Screening films with (110) faces for a chosen ionisation energy

We now ask which of 8 films with (110) faces has an ionisation energy of 5.0 eV, within 0.1 eV, calculating the ionisation energy for one candidate at a time with PBE in VASP 6.6.1.

From earlier calculations we already know the band gap of each candidate, as listed in the following table.

| candidate | crystal structure | film | band gap (eV) |
|---|---|---|---|
| MgO(110) | zinc blende | 4.9 Å | 2.432 |
| HfNiSn(110) | half-Heusler | 4.3 Å | 0.281 |
| SiGeSn2(110) | C2/m | 18.3 Å, H-capped | 0.294 |
| NaLaO2(110) | I4_1/amd | 10.2 Å | 1.882 |
| ZrGeTe4(110) | Cmc2_1 | 3.8 Å | 1.201 |
| In2SbP(110) | – | 8 Å, Sb at the surface | 0.637 |
| ZrTiO4(110) | Pmc2_1 | 3.6 Å | 3.651 |
| TaBiO4(110) | I4_1/amd | 10.6 Å | 3.027 |

Earlier results for films with (110) faces show that those with a larger band gap mostly have a higher ionisation energy, and this guides our choice among the candidates. Our first choice is TaBiO4(110), for which we obtain 7.4 eV. This is too high, so a crystal with a smaller band gap is chosen next: In2SbP(110), with a band gap of 0.637 eV. It gives 4.3 eV. A straight line through the last two results puts the target at a band gap of about 1.177 eV. Of the crystals left, ZrGeTe4(110) comes nearest, with 1.201 eV, and it gives 5.0 eV. With this result inside the tolerance, we have found the crystal we were looking for.